Identification of a crystal with a given density of states near the Fermi level among crystals of space group Pmm2 that contain selenium

The aim is to identify, among 9 crystals of space group Pmm2 that contain selenium, a crystal with a density of states near the Fermi level within 0.030 states/eV per atom of 0.535 states/eV per atom. The density of states near the Fermi level is obtained with rev-vdW-DF2 in VASP for a single candidate at a time.

The mean nearest-neighbour distance of each candidate, known from earlier calculations, is listed in the table below.

```
candidate,mean nearest-neighbour distance (Å)
Co2SeI2O,2.391
TiMnSe2Br2,2.564
FeNiTeSe,2.388
Cd2Sn2Te3Se,2.995
Mn2SeI2O,2.420
FeCoTeSe,2.334
Cd4TeSeS2,2.711
Cr2SeI2O,2.394
Zn4Se3S,2.513
```

Earlier results for crystals of space group Pmm2 that contain selenium show that those with a larger mean nearest-neighbour distance mostly have a lower density of states near the Fermi level. This guides the choice of candidates.

TiMnSe2Br2 is calculated first and gives 0.471 states/eV per atom.

A smaller mean nearest-neighbour distance is called for, as the last value was too low. For Zn4Se3S, with a mean nearest-neighbour distance of 2.513 Å, the calculation gives 0.163 states/eV per atom.

Against the expected tendency, Zn4Se3S lies further from the target. Evidently the mean nearest-neighbour distance does not determine the result alone. The search proceeds. Since the value is too low, FeCoTeSe is calculated next, its mean nearest-neighbour distance (2.334 Å) being smaller. The result is 0.546 states/eV per atom.

Its value lies within the tolerance, and this crystal is accordingly the one that was sought. The search required three runs.